The task in this entry is to find the biaxial strain in the (11-20) plane at which the minimum direct gap of Zn3SeS2 (P3m1) comes to 2.329 eV, with a tolerance of 0.009 eV. I use G0W0@PBEsol in VASP 6.6.1. The structures used here had been relaxed beforehand with PBE, not with the method of the calculations themselves. Only the settings -2.4, -1.2, 0, +1.2 and +2.4 % are open to calculation.

A first calculation at 0 % yields 2.299 eV.

This lies too low, but from one point I cannot tell which way the setting should move. A second run at +1.2 % gives 2.128 eV.

I reverse direction and try -1.2 %, as the last step went the wrong way. It yields 2.328 eV.

This result lies close enough to 2.329 eV, and the search ends after three runs.